This search goes through 14 crystals of space group P2_1 until one reaches a formation energy of -2.7235 eV/atom within 0.1000 eV/atom. Calculations use r2SCAN in GPAW, one candidate at a time.

The mean atomic mass is available for each candidate beforehand:

| candidate | mean atomic mass (u) |
|---|---|
| NiRuSi2 | 54.0 |
| Pt2AsN3 | 84.5 |
| AlPO4 | 20.3 |
| Pt2BiN3 | 106.9 |
| Cu3PS4 | 43.7 |
| Pd4Si3Ge | 72.8 |
| CrMoSi2 | 51.0 |
| KAgGeS3 | 52.6 |
| Pd2Sb2PCl | 87.1 |
| CoIrSiGe | 88.0 |
| SnSiO4 | 35.1 |
| NaAgGeS3 | 49.9 |
| WMoGe2 | 106.3 |
| Pt2SbN3 | 92.3 |

The choice of candidate follows a trend seen in earlier results for crystals of space group P2_1: a higher mean atomic mass mostly comes with a higher formation energy.

1. We start with CoIrSiGe. Its formation energy comes out as -0.2624 eV/atom.
2. That is too high, so a crystal with a lower mean atomic mass comes next: SnSiO4, with a mean atomic mass of 35.1 u. It gives -2.1677 eV/atom.
3. Above the target, so the search turns to a lower mean atomic mass. AlPO4, at 20.3 u, yields -2.7755 eV/atom.

It is the crystal that was looked for, found after three runs.